PET-OMAD-S calculations in UPET 0.3.1 are run one candidate at a time to find which of 9 crystals of two elements has a transverse speed of sound of 1.77 km/s, within 0.06 km/s. From earlier calculations, the mean nearest-neighbour distance is known for every candidate:

| candidate | mean nearest-neighbour distance (Å) |
|---|---|
| WN (WC type) | 2.185 |
| GaP (wurtzite) | 2.352 |
| MgTl (CsCl type) | 3.127 |
| Al3Cu (I4/mmm) | 2.751 |
| MgPd3 (Cu3Au type) | 2.762 |
| Li2Se (antifluorite) | 2.575 |
| NbC (rock salt) | 2.226 |
| TaRh (P4/mmm) | 2.766 |
| ScZn (CsCl type) | 2.858 |

The choice is guided by earlier results for crystals of two elements: those with a larger mean nearest-neighbour distance mostly have a lower transverse speed of sound.

Starting with NbC, the transverse speed of sound comes out as 4.12 km/s.

MgTl follows, as its mean nearest-neighbour distance of 3.127 Å is larger and the last result was too high. The result is 1.14 km/s.

The last two results, joined by a straight line, suggest a mean nearest-neighbour distance near 2.937 Å. Next is ScZn (2.858 Å), the closest remaining, with 2.84 km/s.

After three runs, no crystal matching the target of 1.77 km/s was found. The results and the search rule place the required mean nearest-neighbour distance between 2.858 Å and 3.127 Å. No remaining candidate lies in this interval. Closest so far: MgTl, with 1.14 km/s.